Which pressure brings the density of GaN (zinc blende) to 6.00 g/cm³ within 0.01 g/cm³? r2SCAN runs in GPAW decide it. Runs are possible only at 0, 2, 4, 6 and 8 GPa.

The first setting, 0 GPa, gives 5.94 g/cm³. The result so far is too low, and pressure raises the density. 4 GPa is therefore next and gives 6.05 g/cm³. A straight line through the last two runs reaches the target near 2.2 GPa. The nearest available setting is 2 GPa, which gives 6.00 g/cm³. That meets the target of 6.00 g/cm³ within tolerance after three runs. Search complete.